Search among crystals that contain rhodium for a target elastic constant C13

The question was which of 9 crystals that contain rhodium has an elastic constant C13 of 93 GPa, within 4 GPa. We calculated the elastic constant C13 for one candidate at a time with PBE in the unnamed code. Each candidate's volume per atom had been calculated earlier. These values are given below.

```
candidate	volume per atom (Å³)
RhRu3 (P-6m2)	13.8
NiRhPb4 (I422)	22.6
LaLuRh6B4 (P6/mmm)	13.5
Al2CoRh (P4/mmm)	12.6
Cs4PtRhF12 (P-3m1)	20.3
AuRhSn2 (P-3m1)	21.3
Rh2O3 (R-3c)	10.8
LiRh2Si2 (P4/mbm)	13.6
AlRh (P3m1)	14.5
```

For crystals that contain rhodium, earlier results indicated that the elastic constant C13 is mostly lower where the volume per atom is larger. The choice was guided by this. For NiRhPb4, the first candidate, the result was 52 GPa. The result fell short of the target, so we went to AuRhSn2, whose volume per atom of 21.3 Å³ is smaller. It gave 69 GPa. A linear estimate gave about 19.5 Å³ for the volume per atom. The closest candidate left was Cs4PtRhF12, with 20.3 Å³, and it came out at 8 GPa. Cs4PtRhF12 did not follow the rule of thumb: its result lay further from the target. The volume per atom was not all that mattered, so we kept going. Since the result was too low, we chose LiRh2Si2, with a smaller volume per atom (13.6 Å³). Its result was 95 GPa. It was within the tolerance, so this crystal was the one sought and the search stopped.